We require the biaxial strain in the (0001) plane that brings the density of MgZn3Te2Se2 (P3m1) to 4.66 g/cm³ (tolerance 0.01 g/cm³). Runs were made with UPET at the PET-OMat-S level. For this study, calculations are possible at 0, +0.8, +1.6 and +2.4 % and at no other setting.

The initial run was made at +0.8 % and gave 4.72 g/cm³. The value so far is too high. Since stretching a crystal usually lowers its density, the next setting is +2.4 %, on the side this indicates. It gives 4.61 g/cm³. A straight line through the last two runs suggests +1.67 %. The nearest setting that can be used is +1.6 %, giving 4.66 g/cm³. The value falls within tolerance, which concludes the search after three runs.

For reference, all runs are tabulated below in chronological order.

| strain (%) | density (g/cm³) |
|---|---|
| 0.8 | 4.72 |
| 2.4 | 4.61 |
| 1.6 | 4.66 |